# Matching a target mean nearest-neighbour distance in MgZn2CdO4 (R3m) by varying the biaxial strain in the (11-20) plane

For MgZn2CdO4 (R3m), the aim is a mean nearest-neighbour distance of 2.0228 Å within 0.0010 Å. The biaxial strain in the (11-20) plane is varied, and each setting is calculated with MACE-MPA-0+D3(BJ) in MACE 0.3.16. Only the settings 0, +0.75, +1.5 and +2.25 % were available for the runs.

A first calculation at 0 % gives a value of 2.0023 Å. With the value too low, the choice of the next setting follows from the fact that stretching a crystal usually moves its atoms apart. Accordingly, +0.75 % is tried next, and it yields 2.0084 Å.

A straight line through the last two runs reaches the target at about +2.52 %. The nearest available setting is +2.25 %, which gives 2.0227 Å. This is within the tolerance of the target, so the search ends here.